The aim is a mean nearest-neighbour distance of 2.6410 Å (tolerance 0.0005 Å) for CuAuSn2 (R3), to be reached by adjusting the biaxial strain in the (0001) plane. All runs are carried out with UPET at the PET-OMAD-S level. The available settings are restricted to -1, 0, +1 and +2 %.

A first calculation is made at 0 %, with the result 2.6362 Å. The value is below the target, and the direction of change is not yet known, so −1 % is tried next. It gives 2.6410 Å. The tolerance is met, and no further runs are needed. In all, two runs were made.